At which biaxial strain in the (110) plane does Zr3Au (Pm-3n) reach a volume per atom of 21.407 Å³, within 0.050 Å³? This is determined by calculations with PET-OMat-S in UPET 0.3.1. Calculations are available only at -2, -1, 0, +1 and +2 %.

A first calculation at 0 % gives 21.161 Å³. The current value is too low. Since stretching a crystal usually gives it more volume, the next setting is +1 %, which gives 21.400 Å³. This is within the tolerance, and the search ends.